**Crystals of space group Cm: selection of a candidate by volume per atom**

Calculations with MACE-MPA-0+D3(BJ), performed in MACE for one candidate at a time, are used to find which of 13 crystals of space group Cm has a volume per atom of 13.9 Å³ to within 0.7 Å³. The following table gives the known mean atomic mass for every candidate.

```
candidate	mean atomic mass (u)
Hg6Te3SeS2	144
Sc2TiSiO7	25
AlInSe2	75
Ga4Te3S	87
Zn4Cd4Te7S	102
Mo2SeS3	61
WMo3Se6S2	84
InSb3Te4Se2	115
LaLu5ScAlO12	64
AlGa4InSb6	96
MgZnCd2O4	47
ZrHfSN2	66
W2MoS6	73
```

Earlier results for crystals of space group Cm show that those with a higher mean atomic mass mostly have a larger volume per atom. This guides the choice of candidates.

The search begins with LaLu5ScAlO12, which gives 13.0 Å³.

As the result falls short of the target, the next candidate should have a higher mean atomic mass. ZrHfSN2, at 66 u, is chosen and yields 13.9 Å³.

This result matches the target within the tolerance, so the crystal is the one being looked for. The search required two runs.